This search targets a shear modulus of 98.03 GPa (within 3.00 GPa) among 14 crystals of space group Pm-3m that contain nitrogen. I calculate candidates one by one with PBE in VASP.

For each candidate, earlier calculations provide the formation energy, which I list below.

| candidate | formation energy (eV/atom) |
|---|---|
| Sc3GaN4 | -1.3799 |
| Hf3TiN4 | -1.7385 |
| Ga3InN4 | 0.1804 |
| Ta4C3N | -0.7022 |
| Co4N | 0.0748 |
| Nb3MoN4 | -0.7748 |
| TiGa3N4 | -0.3024 |
| Sc3AlN | -1.0836 |
| YTi3N4 | -1.5140 |
| ScIn3N4 | -0.1952 |
| Hf3CrN4 | -1.4491 |
| Sc3AlN4 | -1.6212 |
| Sc3InN4 | -1.3070 |
| Ti3TlN | -0.7579 |

Earlier results for crystals of space group Pm-3m that contain nitrogen show that those with a higher formation energy mostly have a lower shear modulus. I use this trend to guide the choice of the next candidate. The first candidate is Ta4C3N, for which I obtain 205.93 GPa. With the result above the target, I move to Co4N, whose formation energy of 0.0748 eV/atom is higher. The calculation gives 96.53 GPa. This crystal is the one sought, as its value is close enough to 98.03 GPa to meet the tolerance.